Which of 11 scandium-doped crystals has a substitution energy of 0.866 eV, within 0.200 eV? I calculate the substitution energy with HSE06 in the unnamed plane-wave code, one candidate at a time. Before starting, I list the change in volume per atom of the candidates, which earlier calculations have already provided.

```json
[
  {"candidate": "Ca3As2P", "crystal structure": "P-62m", "defect": "Sc-doped, cell of 36 atoms", "change in volume (%)": -1.60},
  {"candidate": "Ti3In3Ir2", "crystal structure": "P-62m", "defect": "Sc-doped, cell of 24 atoms", "change in volume (%)": 1.31},
  {"candidate": "Zr6In2Co", "crystal structure": "P-62m", "defect": "Sc-doped, cell of 27 atoms", "change in volume (%)": 0.34},
  {"candidate": "Au", "crystal structure": "fcc", "defect": "Sc-doped, cell of 27 atoms", "change in volume (%)": 0.46},
  {"candidate": "CaMoO4", "crystal structure": "I4_1/a", "defect": "Sc-doped, cell of 48 atoms", "change in volume (%)": -2.97},
  {"candidate": "NiSi2", "crystal structure": "fluorite", "defect": "Sc-doped, cell of 24 atoms", "change in volume (%)": 5.58},
  {"candidate": "WSi2", "crystal structure": "I4/mmm", "defect": "Sc-doped, cell of 27 atoms", "change in volume (%)": 1.81},
  {"candidate": "AlNi", "crystal structure": "CsCl type", "defect": "Sc-doped, cell of 32 atoms", "change in volume (%)": 4.06},
  {"candidate": "SrO2", "crystal structure": "Cmcm", "defect": "Sc-doped, cell of 48 atoms", "change in volume (%)": -3.57},
  {"candidate": "PbTiO3", "crystal structure": "P4mm", "defect": "Sc-doped, cell of 40 atoms", "change in volume (%)": -0.79},
  {"candidate": "HfSi2", "crystal structure": "Cmcm", "defect": "Sc-doped, cell of 30 atoms", "change in volume (%)": 0.22}
]
```

For scandium-doped crystals, a larger change in volume per atom has mostly gone with a higher substitution energy in earlier results, and this guides my choice. The first candidate is Sc-doped PbTiO3, and its substitution energy comes out as -3.886 eV. This is too low, so I take a crystal with a larger change in volume per atom next: Sc-doped NiSi2, whose change in volume per atom is 5.58 %. It gives 2.611 eV. From a linear estimate through the last two results, I expect the target near a change in volume per atom of 3.87 %. The closest remaining candidate is Sc-doped AlNi, at 4.06 %. It yields 2.465 eV. The result is above the target. I therefore choose Sc-doped WSi2, with a smaller change in volume per atom of 1.81 %, and get 1.011 eV. This is the crystal I was looking for, so the search ends after four runs.